This entry seeks the pressure at which ZnGeO3 (R-3) has a mean nearest-neighbour distance of 1.899 Å. A deviation of 0.001 Å is accepted. The runs use PBEsol in Quantum ESPRESSO. Each run must use one of the settings 0, 1.5, 3 and 4.5 GPa.

The first run, at 0 GPa, gives 1.903 Å. The value so far is too high. It is known that pressure usually brings the atoms closer together. The next setting is chosen on the side this points to. That setting is 3 GPa. It gives 1.895 Å. By a linear estimate, the target lies near 1.5 GPa. The next run uses 1.5 GPa, which is nearest. It gives 1.899 Å. This lies within the tolerance, and the search ends.

All runs described above appear in the following table. They are given in the order of execution.

```
pressure (GPa)  mean nearest-neighbour distance (Å)
0                                             1.903
3                                             1.895
1.5                                           1.899
```